### KMg4As2P (P4/mmm): finding the pressure that gives the wanted mean nearest-neighbour distance

Here we look for a pressure that brings the mean nearest-neighbour distance of KMg4As2P (P4/mmm) to 2.7314 Å. The tolerance is 0.0030 Å. The runs use PBEsol in VASP. Pick from 0, 1, 2, 3 and 4 GPa. Those are the only settings we can run.

We start at 1 GPa. The result is 2.7371 Å.

With the value too high, we look to what we know: pressure usually brings the atoms closer together. This points to 2 GPa, which gives 2.7214 Å. Here the search ends without a match. Between the neighbouring settings 1 GPa and 2 GPa, the results bracket 2.7314 Å. Neither is close enough. The closer one is 1 GPa, at 2.7371 Å. A straight-line estimate puts the target at roughly 1.4 GPa.